### Finding the pressure at which Ba2LaRuO6 (P-1) reaches the wanted band gap

We want to know at which pressure the band gap of Ba2LaRuO6 (P-1) comes to 0.92 eV, give or take 0.01 eV. The calculations were done with r2SCAN in the unnamed code. Keep in mind that we can run it at 0, 4, 8 and 16 GPa, and at no other setting.

The first run, at 0 GPa, gave 0.98 eV. The first run was at one end of the available settings, and its result came out too high. That leaves only the settings on one side, so the next run used 8 GPa, which gives 0.92 eV. This result is close enough to 0.92 eV, so no further runs are needed. The search took two runs in total.